Goal for WTe2 (single layer): find the biaxial strain in its plane that gives a minimum direct gap of 0.931 eV, to within 0.010 eV. Runs are done in GPAW at the PBE level. We can set up runs at -0.8, 0, +0.8 and +1.6 % and at no other setting.

Beginning with 0 %, the value comes out at 1.082 eV. With the value above target, the next run goes to −0.8 % to see the trend. It gives 1.171 eV.

On a linear estimate the target lies at about +1.36 %. The closest setting that can be run is +1.6 %: 0.925 eV. Target reached, and the search ends after three runs.